Tuning the formation energy of Bi6Te5Se (P3m1) by share of Bi replaced by Sb

For Bi6Te5Se (P3m1), the question was at which share of Bi replaced by Sb its formation energy would equal −0.1258 eV/atom, to within 0.0006 eV/atom. Runs with LDA in CP2K 2026.2 were made to answer it. Runs could be performed only at 0, 16.7, 66.7, 83.3 and 100 %.

At 66.7 %, the first run gave −0.1429 eV/atom.

Too low a value had been obtained, and with only one run the direction was unclear. At 83.3 %, the second run gave −0.1256 eV/atom.

That value was close enough to −0.1258 eV/atom, and no further runs were made. In total the search took two runs.

An interpolation between the runs placed exactly −0.1258 eV/atom at about 83.1 %.